The aim is to find the thickness of a film with (10-10) faces at which the density of states near the Fermi level of PtTeSe (P-3m1) reaches 0.42 states/eV per atom, within 0.01 states/eV per atom, using PBE calculations in CP2K 2026.2. Before these calculations, all structures were relaxed with PBEsol. Runs are possible only at the following settings: 6.8, 10.2, 13.6 and 17 Å.

The search begins at 6.8 Å, which gives 0.17 states/eV per atom. Too low at the extreme setting means the remaining settings are all on one side. The next run uses 10.2 Å and returns 0.30 states/eV per atom. That step went the right way but not far enough, so the next run is at 13.6 Å. It gives 0.35 states/eV per atom. Since the value moved the right way but fell short, 17 Å is tried next, with a result of 0.42 states/eV per atom. Here the result falls within the tolerance around the target 0.42 states/eV per atom, and the search ends.